**Search among crystals with the zinc-blende structure for a target band gap**

Among 11 crystals with the zinc-blende structure, a band gap of 0.85 eV (tolerance 0.10 eV) is sought. Each candidate is calculated in turn with G0W0@PBEsol using VASP. Geometries were taken from a prior relaxation with PBE. For all candidates, the mean atomic mass is known beforehand:

```
candidate  mean atomic mass (u)
SiSn                       73.4
ZnSe                       72.2
CuCl                       49.5
SiC                        20.0
BeSe                       44.0
LiCl                       21.2
AlN                        20.5
GaP                        50.3
BeS                        20.5
CdTe                      120.0
BeTe                       68.3
```

Trend from earlier results, limited to crystals with the zinc-blende structure: higher mean atomic mass, mostly smaller band gap. Candidates are picked accordingly. First calculated: BeTe, at 2.82 eV. To bring the value down, SiSn is taken next, with a higher mean atomic mass of 73.4 u. It gives 0.80 eV. It matches the target of 0.85 eV. Search complete after two runs.